### Searching point defects in crystals that contain oxygen for a chosen change in volume per atom

This example searches 10 point defects in crystals that contain oxygen for a change in volume per atom of -1.0 %, within 0.1 %. Using the unnamed code with r2SCAN+D3(BJ)-ATM, we calculate the candidates one by one.

We begin with what is already known. Earlier calculations provide the distance to the site's neighbours for every candidate, and these values are collected here.

| candidate | crystal structure | defect | mean distance to neighbours (Å) |
|---|---|---|---|
| SnO2 | rutile | 3.12% P | 2.3581 |
| BeO | P4_2/mnm | Au-doped, cell of 64 atoms | 2.0858 |
| Ba2LaTaO6 | R-3 | N-doped, cell of 30 atoms | 2.0710 |
| Al3InO6 | R3 | Ga-doped, cell of 40 atoms | 1.9897 |
| NbO | Pm-3m | F-doped, cell of 24 atoms | 2.2122 |
| Ba3SiO5 | I4/mcm | B-doped, cell of 72 atoms | 1.5106 |
| LaTaO4 | Cmc2_1 | Nb-doped, cell of 24 atoms | 1.9890 |
| InGaZnO4 | R3m | H-doped, cell of 28 atoms | 2.1965 |
| ZnWO4 | P2/c | Hf-doped, cell of 24 atoms | 2.0868 |
| BaO | NiAs type | 6.25% Br | 3.0653 |

For point defects in crystals that contain oxygen, a larger distance to the site's neighbours has mostly gone together with a larger change in volume per atom in earlier results. We use this to decide which candidate to try.

Our first choice is Ga-doped Al3InO6, and its change in volume per atom turns out to be 0.6 %. This is too high, so a crystal with a smaller distance to the site's neighbours comes next: B-doped Ba3SiO5, with 1.5106 Å. It gives -1.0 %. This crystal therefore meets the target, and the search stops after two runs.